This section determines the strain along [100] under uniaxial stress for which WMoSe2S2 (Pm) has a density of 7.47 g/cm³, with a tolerance of 0.01 g/cm³. The calculations were done with SevenNet at the SevenNet-l3i5+D3(BJ) level. Calculations are available only at the following settings: 0, +1.5, +3 and +4.5 %.

The first run, at +1.5 %, gives 7.56 g/cm³.

Given that the present value is too high and that stretching a crystal usually lowers its density, the appropriate next setting is +4.5 %. It gives 7.47 g/cm³.

This is within the tolerance, and the search ends.